The task is to find the pressure at which the change in volume per atom of Ge5Sn (Cm) reaches -1.4 %, within 0.1 %, using LDA calculations in CP2K 2026.2. The available settings were limited to 0.5, 1, 1.5 and 2 GPa.

Starting at 2 GPa, the calculation gives -2.8 %. With the first setting already at the limit of the range and its result too low, every remaining candidate lies on one side. Next in line is 1 GPa, with a result of -1.5 %. With this value inside the tolerance, the search stops after two runs.